# Finding the biaxial strain in the (001) plane at which GeSn (zinc blende) reaches a chosen in-plane stress

The aim here is an in-plane stress of 1.53 GPa for GeSn (zinc blende), accurate to 0.20 GPa, and the setting to vary is the biaxial strain in the (001) plane. All runs use r2SCAN in GPAW 26.7.0. The calculations are limited to a fixed set of settings, namely -1.6, -0.8, +0.8 and +1.6 %, and no values in between are available.

A first run at -0.8 % yields -0.79 GPa. The value so far is too low. Since more stretching needs more tensile stress, the next setting should lie on the side this indicates, and so we take +1.6 %, which gives 1.45 GPa. That meets the tolerance, and we can stop after two runs.